Here the task was to find, among 10 crystals of space group P-62m, a crystal with a density of 6.098 g/cm³ (tolerance 0.300 g/cm³). We worked through them one by one with PBE calculations in CP2K 2026.2.

The mean atomic mass of every candidate was already known and was listed as follows.

\begin{tabular}{lr}
\hline
candidate & mean atomic mass (u) \\
\hline
Ta4Ru2C3N3 & 83.7 \\
PdPtP & 110.8 \\
Na2MoSe4 & 65.4 \\
HfFeGe & 102.3 \\
LaAlNi & 74.9 \\
Ti6Sn2B & 59.5 \\
TaN & 97.5 \\
GaIn2 & 99.8 \\
Zr6Sn2B & 88.4 \\
Hf6Sn2B & 146.6 \\
\hline
\end{tabular}

Earlier work on crystals of space group P-62m had shown that a higher mean atomic mass mostly meant a higher density, so we chose accordingly.

We picked TaN to start with, and it came out at 14.234 g/cm³.

It was too high, so we went for a crystal with a lower mean atomic mass. That was Ti6Sn2B, at 59.5 u, and it came out at 5.755 g/cm³.

The linear estimate from the last two results gave a mean atomic mass of about 61.0 u for the target. Nearest among the rest was Na2MoSe4, at 65.4 u, with a result of 4.532 g/cm³.

This time the rule of thumb failed. Na2MoSe4 took us further from the target, so the mean atomic mass was not all that counted. We kept going. With the result below the target, we chose LaAlNi, which had a higher mean atomic mass at 74.9 u, and got 6.064 g/cm³.

That matched the target of 6.098 g/cm³, and the search ended after four runs.